At what strain along [010] under uniaxial stress does the uniaxial stress of NbMo3 (Cmmm) come to 4.31 GPa, within 0.40 GPa? To find out, we ran PET-OMat-S calculations in UPET at several settings. Runs are only possible at the following settings: -2, -1, +1 and +2 %.

The search begins at +1 %, where the value is 2.19 GPa. Our current value is too low. Physics points the way here: more stretching needs more tensile stress. Following that, we moved to +2 % and obtained 4.32 GPa. The result is within the tolerance, which completes the search after two runs.